**Which strain along [111] under uniaxial stress gives ZrN (rock salt) the right Fermi velocity**

We want to find the strain along [111] under uniaxial stress at which ZrN (rock salt) has a Fermi velocity of 10.42 ×10⁵ m/s, give or take 0.02 ×10⁵ m/s. To get there, we run WC in Elk 10.4.9. The atomic positions and cells were relaxed with PBEsol first. Keep in mind that the choices are 0, +1, +2 and +3 %. We can't do a run at any other setting.

Our first run is at +1 %, and it comes out at 10.29 ×10⁵ m/s. The value is below the target, but one run doesn't tell us which way to move. At 0 % we get 10.42 ×10⁵ m/s. This result meets the target within the tolerance, and with two runs made, we're finished.